**Biaxial strain in the (110) plane and the density of FeNiB2 (I-4m2)**

Target: a density of 7.564 g/cm³ within 0.020 g/cm³ for FeNiB2 (I-4m2). Variable: biaxial strain in the (110) plane. Calculations: MACE-MPA-0, MACE. Restriction: the setting is limited to -4.5, -3, -1.5 and 0 %.

Starting at 0 %: 7.268 g/cm³.

The value so far is too low. Since stretching a crystal usually lowers its density, the next setting is -3 %, on the side this indicates. It gives 7.562 g/cm³.

This is within the tolerance, and the search ends.